## NaInS2 (R-3m): share of S replaced by Se required for a specified lattice parameter a

Calculations with PET-OMAD-S in UPET are used to find the share of S replaced by Se at which NaInS2 (R-3m) has a lattice parameter a of 6.66 Å, within 0.01 Å. The set of permitted settings is limited to 0, 25, 75 and 100 %.

The search starts at 0 %, where the result is 6.58 Å. With the first run at an end of the range and its value too low, only one direction is left to explore. The workflow continues with 75 %: 6.81 Å.

A straight line through the last two runs reaches the target at about 26 %. The nearest available setting is 25 %, which gives 6.66 Å. The target of 6.66 Å is met within the tolerance after three runs.